Question: for which biaxial strain in the (0001) plane is the volume per atom of Sn3Se5S (R3) equal to 24.71 Å³, within 0.03 Å³? I settle it with calculations at the PBE+D3(BJ) level in VASP 6.6.1. The settings available to me are -1.5, -0.75, 0, +0.75 and +1.5 %, and nothing in between.

Starting at -0.75 %, I get 24.90 Å³. With the value too high, I use the fact that stretching a crystal usually gives it more volume and pick -1.5 % next. This gives 24.71 Å³. I am now within the tolerance of the target and stop after two runs.